Among 15 crystals of two elements, a crystal with a maximum zone-centre phonon frequency without LO shift of 584.27 cm⁻¹, within 50.00 cm⁻¹, is sought. Calculations with HSE06+D3 in VASP 6.6.1 are carried out for one candidate after another.

The mean atomic mass of each candidate is already known and is listed below.

```
candidate  structure  mean atomic mass (u)
SnF4            C2/c                 38.94
CS2         P4_2/mnm                 25.38
GaSe             R3m                 74.35
CO2             Pa-3                 14.67
Te2C        P4_2/mnm                 89.07
MoSe2       P6_3/mmc                 84.63
InSe             R3m                 96.90
Sb2S3           Pnma                 67.94
SeC             Pnma                 45.49
InSe           P-6m2                 96.90
SO2             Aea2                 21.35
ZrS3          P2_1/m                 46.85
WSe2        P6_3/mmc                113.93
GaS         P6_3/mmc                 50.89
MoS2        P6_3/mmc                 53.36
```

In the earlier results for crystals of two elements, the maximum zone-centre phonon frequency without LO shift was mostly lower for crystals whose mean atomic mass is higher. This trend guided the order in which candidates were examined. The calculation for the first candidate, GaS, yields 369.85 cm⁻¹. A crystal with a lower mean atomic mass is required, as the last value is too low. SnF4, whose mean atomic mass is 38.94 u, yields 554.13 cm⁻¹. The target 584.27 cm⁻¹ is thereby met, so this crystal was taken as the one looked for.